**A target effective hole mass among crystals of three elements**

This entry looks for an effective hole mass of 1.65 mₑ, to within 0.05 mₑ, among 10 crystals of three elements, calculating one candidate at a time with optB88-vdW in SIESTA 5.4.2. Previous calculations give these minimum direct gaps for the candidates.

| candidate | structure | minimum direct gap (eV) |
|---|---|---|
| GaBN2 | R3m | 3.29 |
| Sc2InN3 | P-3m1 | 2.17 |
| Mg6Se5S | R3 | 2.77 |
| Mg2ZnO3 | I4/mmm | 3.27 |
| LaAlO3 | R-3c | 3.95 |
| TiSiC2 | R3m | 1.39 |
| Cd7Se3S4 | R3m | 0.62 |
| AlIn4P5 | R3m | 0.70 |
| Al3Sb2As | I-4m2 | 0.96 |
| Mg2CdO3 | Immm | 2.35 |

Previous data on crystals of three elements link a larger minimum direct gap to a larger effective hole mass in most cases, and that steers which candidate comes next.

1. The search starts with Cd7Se3S4, whose effective hole mass comes out at 0.29 mₑ.
2. Since this falls short, a candidate with a larger minimum direct gap is chosen: Mg2ZnO3 (3.27 eV), which returns 0.91 mₑ.
3. Too low. Next is LaAlO3, which has a larger minimum direct gap (3.95 eV), giving 1.65 mₑ.

This is the crystal we were looking for, so the search stops here.